## Searching among crystals that contain manganese for a target maximum zone-centre phonon frequency without LO shift

Here the question was which of 11 crystals that contain manganese reaches a maximum zone-centre phonon frequency without LO shift of 717.6 cm⁻¹, to within 20.0 cm⁻¹. The candidates were done one after another with PET-OMat-S in UPET.

Here is the mean nearest-neighbour distance of each candidate, taken from earlier calculations:

```
candidate   structure  mean nearest-neighbour distance (Å)
MnFe2Co3       P4/mmm                               2.4723
NbMnB            Fmmm                               2.3179
MnFe2Co8Pt       Pmm2                               2.4971
Mn4Co2SiSn      P-4m2                               2.4774
MnCoNiGe        F-43m                               2.4981
YMn2GeC          Cmcm                               2.1045
Mn3Pd           P-6m2                               2.4911
Mn2CoNi        P4/mmm                               2.4926
MnFe6PdPt2       P4mm                               2.5620
Mn3Ir3Sn2        P4mm                               2.6820
MnFeCo2Ni4       Pmm2                               2.4805
```

Among crystals that contain manganese, a larger mean nearest-neighbour distance has mostly gone with a lower maximum zone-centre phonon frequency without LO shift in earlier results. I used that to guide the choice. Starting with MnFe6PdPt2, the calculated maximum zone-centre phonon frequency without LO shift is 268.0 cm⁻¹. Since the value falls short, the next candidate is NbMnB, whose mean nearest-neighbour distance of 2.3179 Å is smaller. The result is 651.3 cm⁻¹. That is too low, so the next candidate should have a smaller mean nearest-neighbour distance: YMn2GeC, with a mean nearest-neighbour distance of 2.1045 Å. It gives 704.1 cm⁻¹. That is close enough to 717.6 cm⁻¹, so the search stops with this crystal.